Calculations with PBEsol in VASP 6.6.1 are used to determine the biaxial strain in the (001) plane at which the minimum direct gap of Sr2HfSnO6 (I4/m) equals 4.589 eV, within 0.040 eV. It is assumed that runs are possible at -3, -1.5, 0, +1.5 and +3 % and at no other settings.

A first run is made at 0 %, and a value of 4.153 eV is obtained.

This is too low, and from a single run the direction of the next step cannot be known. A second run is therefore made at +1.5 %, giving 3.928 eV.

The linear estimate from the last two runs is about −2.9 %. Since −3 % is the nearest available setting, it is chosen, and it gives 4.582 eV.

The target of 4.589 eV is thus met within the tolerance, and the search is complete after three runs.